# Tuning MgPbSeS (R3m) to a set density through the biaxial strain in the (11-20) plane

This entry searches for the biaxial strain in the (11-20) plane at which MgPbSeS (R3m) has a density of 6.38 g/cm³, within 0.01 g/cm³. All runs use LDA in SIESTA 5.4.2. Runs are available only at -2.4, -1.6, -0.8 and 0 %.

The search starts at 0 %. The result is 6.27 g/cm³.

So far the value is too low. The search moves to -1.6 % because stretching a crystal usually lowers its density. Result: 6.38 g/cm³.

This meets the target of 6.38 g/cm³. No further runs.